**Which of the crystals that contain nickel has the wanted formation energy**

Target: a formation energy of -0.16 eV/atom, within 0.03 eV/atom, among 14 crystals that contain nickel. Candidates are computed in turn with PBEsol in Quantum ESPRESSO. Earlier calculations give the mean nearest-neighbour distance of each candidate:

\begin{tabular}{lrr}
\hline
candidate & structure & mean nearest-neighbour distance (Å) \\
\hline
NiPd3 & C2/c & 2.624 \\
LiNiSO & R3m & 2.054 \\
NiPt3Si2Ge2 & Pm & 2.409 \\
NiIr & R-3m & 2.562 \\
Ni2Pd & C2/c & 2.509 \\
CdNi2Si & P6\_3/mmc & 2.403 \\
InNi3AgBi & P3m1 & 2.606 \\
YCo3Ni2 & Cmmm & 2.439 \\
CoNiPd2 & Pmmm & 2.600 \\
Al5NiCuRu3 & Pm & 2.523 \\
K4NiPt & R-3m & 3.214 \\
NiSi & P6\_3/mmc & 2.230 \\
Ni3PtSiGe & P3m1 & 2.384 \\
NiAgPt2 & R-3m & 2.618 \\
\hline
\end{tabular}

Earlier results for crystals that contain nickel show that a larger mean nearest-neighbour distance mostly goes with a higher formation energy, which guides the choice. The search starts with NiPt3Si2Ge2, which gives -0.58 eV/atom. Since the result falls short of the target, the next candidate is chosen with a larger mean nearest-neighbour distance. This is NiPd3, with a mean nearest-neighbour distance of 2.624 Å, and its calculation yields 0.04 eV/atom. A straight line through the two latest results reaches the target at a mean nearest-neighbour distance of about 2.555 Å. Next is NiIr, the closest left at 2.562 Å, giving 0.03 eV/atom. To come down, the next choice is YCo3Ni2, whose mean nearest-neighbour distance of 2.439 Å is smaller. It gives -0.14 eV/atom. With this result the search has found its crystal, after four runs.